Exercise: finding a target Debye temperature among crystals of space group R-3m

We search 13 crystals of space group R-3m for a Debye temperature of 217.1 K, with a tolerance of 20.0 K, calculating one candidate at a time with PET-OMAD-S in UPET. The mean atomic mass needs no calculation, as it is known for all candidates. It is shown in the table below.

| candidate | mean atomic mass (u) |
|---|---|
| KLaO2 | 52.50 |
| V2O3 | 29.98 |
| Zr4NbN5 | 52.78 |
| Zr5C2N3 | 52.22 |
| Nb5CN4 | 53.26 |
| Sn2SeS3 | 68.76 |
| Ba2CuBrO2 | 75.02 |
| KPb3 | 165.17 |
| CsLaSe2 | 107.44 |
| AgHF2 | 36.72 |
| TaCu | 122.25 |
| Al4CuPt | 61.09 |
| Ca2PI | 59.51 |

Earlier results for crystals of space group R-3m show that those with a higher mean atomic mass mostly have a lower Debye temperature, and we use this to guide the choice.

For Nb5CN4, the first candidate, the calculated Debye temperature is 620.2 K. Since the value is too high, we try TaCu, whose mean atomic mass is higher at 122.25 u. The result is 225.2 K. That matches the target of 217.1 K within the tolerance, and the search is complete after two runs.